# Tuning the volume per atom of TiSiC2 (P3m1) by biaxial strain in the (11-20) plane

The task is to locate the biaxial strain in the (11-20) plane at which TiSiC2 (P3m1) reaches a volume per atom of 11.38 Å³, with a tolerance of 0.01 Å³. Calculations were done with MACE-MPA-0+D3(BJ) in MACE. Only the following settings can be checked: -1.5, -1, -0.5 and 0 %.

At 0 %, the starting point, the result is 11.51 Å³.

The value so far is too high. Since stretching a crystal usually gives it more volume, the next run moves to -1 %, which gives 11.38 Å³.

The result meets the target (11.38 Å³) within tolerance. Search complete.